Which of 13 crystals that contain iodine has a formation energy of -1.9403 eV/atom, within 0.0400 eV/atom, is examined here with PBEsol in GPAW 26.7.0, the formation energy being calculated for one candidate at a time.

Values of the volume per atom are available from earlier calculations for all candidates and are collected in the table below.

| candidate | structure | volume per atom (Å³) |
|---|---|---|
| MnCdPI | Cm | 23.7 |
| Cs2SnPbIBr5 | Pmmm | 40.8 |
| CsTiI2Cl | P4/mmm | 33.0 |
| RbSnI3 | cubic perovskite | 46.4 |
| NaCuICl | P4/mmm | 23.1 |
| CsBaI3 | Pnma | 48.2 |
| K2AuBiI6 | Fm-3m | 41.8 |
| In4I2BrCl | Cm | 31.8 |
| CsRbSn2I6 | P4/mmm | 46.6 |
| Cs4Au4I3Br9 | Amm2 | 34.8 |
| Cs2Sn2IBr4Cl | P4/mmm | 39.1 |
| In2ICl | C2/m | 31.2 |
| Cs2Mg2I3Br3 | P-6m2 | 36.7 |

Earlier results for crystals that contain iodine show that those with a larger volume per atom mostly have a lower formation energy. This trend was used to guide the choice of candidates. For CsTiI2Cl, the first crystal calculated, the formation energy comes out as -1.3261 eV/atom. The result lies above the target. Accordingly, K2AuBiI6, whose volume per atom of 41.8 Å³ is larger, is calculated next and gives -0.8860 eV/atom. The value for K2AuBiI6 does not follow the rule of thumb and lies further from the target. Other factors besides the volume per atom must therefore play a role, and the search goes on. To lower the result, a crystal with a larger volume per atom is selected: CsBaI3 (48.2 Å³). Its calculation yields -1.9157 eV/atom. This crystal is therefore the one that was sought, and the search was concluded after three runs.